The aim is to find, among 9 crystals of space group Cm, a crystal whose mean nearest-neighbour distance is 2.5523 Å, to within 0.0300 Å. Candidates are calculated one after the other using r2SCAN in the unnamed code. The mean atomic mass of each candidate is already known and listed below.

| candidate | mean atomic mass (u) |
|---|---|
| Hf2TiVO8 | 48.6 |
| La3LuO6 | 68.8 |
| Al5Ga6InSb9As3 | 82.9 |
| AlGa3AsN3 | 44.1 |
| Ba2Sr2CaO5 | 57.0 |
| La2SiGeO7 | 44.6 |
| AlGa2InO6 | 37.7 |
| In4Br3Cl | 91.8 |
| AlGa2InAs4 | 72.6 |

In earlier results for crystals of space group Cm, the ones with a higher mean atomic mass mostly had a larger mean nearest-neighbour distance as well. This serves as a guide for the search.

The first crystal calculated is Hf2TiVO8. Its mean nearest-neighbour distance is 1.8878 Å.

To bring the value up, a crystal with a higher mean atomic mass is needed. Al5Ga6InSb9As3, with a mean atomic mass of 82.9 u, gives 2.5877 Å.

To bring the value down, a crystal with a lower mean atomic mass is needed. AlGa2InAs4, with a mean atomic mass of 72.6 u, gives 2.4760 Å.

After three runs, the search ends without a match. The results so far and the rule that guided the search point to a mean atomic mass between 72.6 u and 82.9 u, but none of the untried candidates falls in that range. The closest result was that of Al5Ga6InSb9As3, at 2.5877 Å.